# Finding the biaxial strain in the (0001) plane that gives Sb2Te3 (R-3m) a chosen mean nearest-neighbour distance

We want the biaxial strain in the (0001) plane that brings the mean nearest-neighbour distance of Sb2Te3 (R-3m) to 3.043 Å, to within 0.002 Å. Calculations with r2SCAN+D3(BJ) in VASP are used to find it. The workflow can run calculations only at -2, -1, 0, +1 and +2 %.

A first run at -1 % yields 3.021 Å. The current value is too low. Since stretching a crystal usually moves its atoms apart, the next setting has to lie on the side that corrects this, which is 0 %. It gives 3.031 Å. A linear estimate based on the last two runs points to about +1.2 %. At +1 %, the closest setting available, we obtain 3.042 Å. Since this is close enough to 3.043 Å, within the tolerance, no further runs are needed. The search took three runs in total.